## Tuning the mean nearest-neighbour distance of Si3Ge3N8 (Pm) by share of Ge replaced by C

Si3Ge3N8 (Pm): vary share of Ge replaced by C until the mean nearest-neighbour distance is 1.7750 Å (tolerance 0.0100 Å). Calculated with r2SCAN using GPAW 26.7.0. Runs are available only at 0, 33.3, 66.7 and 100 %.

The first calculation, at 33.3 %, gives 1.6687 Å.

Below target, direction unknown from one point. Second run at 0 % gives 1.7697 Å.

That meets the tolerance. No further runs needed.